Finding the share of Ni replaced by Pt at which NiSe2 (CdI2 type) reaches a set lattice parameter a

Problem: at which share of Ni replaced by Pt does the lattice parameter a of NiSe2 (CdI2 type) reach 3.548 Å, within 0.009 Å? Calculations with r2SCAN+rVV10 in the unnamed code answer this. The setting must be one of 0, 33.3, 66.7 and 100 %, as no other runs are possible.

A first calculation at 33.3 % yields 3.612 Å. The result lies above the target. To find the direction, a second run is made at 0 %: 3.547 Å. Here the result meets the target of 3.548 Å within the tolerance, and the search is finished. For exactly 3.548 Å, interpolation between the runs suggests about 0.5 %.